# Search for the biaxial strain in its plane that yields a target band gap in WMoSe2S2 (single layer)

A target band gap of 1.790 eV for WMoSe2S2 (single layer), within 0.005 eV, is approached by varying the biaxial strain in its plane, with each run computed using PBE in PySCF. All calculations were carried out on structures previously relaxed with PBEsol. Only the settings -0.8, 0, +0.8 and +1.6 % were accessible to the calculations.

An initial run at 0 % yields 1.779 eV. The result is too low. Since a single run does not indicate which direction to take, a further calculation at +1.6 % is made, yielding 1.563 eV. The last step went in the wrong direction, so -0.8 %, on the other side, is tried next, giving 1.792 eV. The result falls within the tolerance, and the search was terminated at this point.